## Which biaxial strain in the (110) plane brings MnFe3 (P4/mmm) to the target volume per atom?

At which biaxial strain in the (110) plane does the volume per atom of MnFe3 (P4/mmm) come to 11.301 Å³, within 0.020 Å³? We answer this with PBE calculations in VASP 6.6.1. Calculations are only available at the following settings: -2, -1, 0, +1 and +2 %.

Our first run is at 0 % and gives 11.211 Å³. So far the result is too low. We know that stretching a crystal usually gives it more volume, and that points the search toward +2 %. The run with +2 % gave 11.401 Å³. A linear estimate based on the last two runs gives about +0.9 %. The closest available choice is +1 %, which yields 11.300 Å³. With that, the result is within the tolerance and the search is done.